# A target density among crystals that contain copper

Among 12 crystals that contain copper, we look for one with a density of 6.12 g/cm³, within 0.30 g/cm³. The density is calculated for one candidate at a time with LDA in GPAW.

The mean atomic mass needs no new calculation, since it is known for every candidate. Here it is.

```
candidate            mean atomic mass (u)
AlCuTe2 (I-42d)                        86
Cu5AgSn2 (Pm)                          83
Cu2SiO4 (I-42m)                        31
TaAlCuPt (F-43m)                      117
VCu3Se2S2 (Cmm2)                       58
In2CuAgPt4 (P4/mmm)                   148
NiCu (C2/m)                            61
Hf3Cu4Ge2 (P-62m)                     104
CoCu (NiAs type)                       61
CuSe2 (Pnnm)                           74
Al7Cu (Cmmm)                           32
Cu2BrN (C2)                            55
```

Previous results for crystals that contain copper point to a pattern. Those with a higher mean atomic mass tend to have a higher density, and this pattern steers the search.

1. Starting with Hf3Cu4Ge2, we find a density of 11.70 g/cm³.
2. To bring the value down toward the target, we take Cu2BrN, with a lower mean atomic mass of 55 u. Its result is 6.00 g/cm³.

The value now falls within the accepted range around the target, so this is the crystal the search was after.